**Target mean nearest-neighbour distance of Ba3ZnP2O (P4/mmm): scan over pressure**

The question was at which pressure the mean nearest-neighbour distance of Ba3ZnP2O (P4/mmm) would come to 2.4614 Å, with a tolerance of 0.0020 Å. Calculations with PBEsol in VASP were used to answer it. Runs could be carried out only at 0, 1.5, 3 and 4.5 GPa.

The first run, at 0 GPa, gave 2.4732 Å. The value at that point was too high. Since pressure usually brings the atoms closer together, the next run used 3 GPa, which gave 2.4574 Å. The target lay between the results at 0 GPa and 3 GPa, so the next run was made at 1.5 GPa, between the two. It gave 2.4656 Å. The results for 1.5 GPa and 3 GPa lay on opposite sides of 2.4614 Å, and these two settings are next to each other in the list, so no further setting was left to try. Neither result was within the tolerance. The closest was 3 GPa, giving 2.4574 Å, and a straight-line estimate between them came to about 2.3 GPa.